**A wanted density for SrVO3 (cubic perovskite) by adjusting the biaxial strain in the (110) plane**

The question is which biaxial strain in the (110) plane gives SrVO3 (cubic perovskite) a density of 5.48 g/cm³, with a tolerance of 0.02 g/cm³. PBEsol calculations in VASP settle it. Only the settings -2.4, -1.2, 0, +1.2 and +2.4 % are available for calculation, and no values in between can be run.

Starting at 0 %, the result is 5.58 g/cm³. It is known that stretching a crystal usually lowers its density. Because the current value is too high, the next run used +2.4 % and obtained 5.40 g/cm³. A straight line through the last two runs reaches the target at about +1.3 %. The nearest available setting, +1.2 %, gives 5.49 g/cm³. That result is within the tolerance, and the search stops after three runs.

The table below lists every run described above, in the order in which they were made.

| strain (%) | density (g/cm³) |
|---|---|
| 0 | 5.58 |
| 2.4 | 5.40 |
| 1.2 | 5.49 |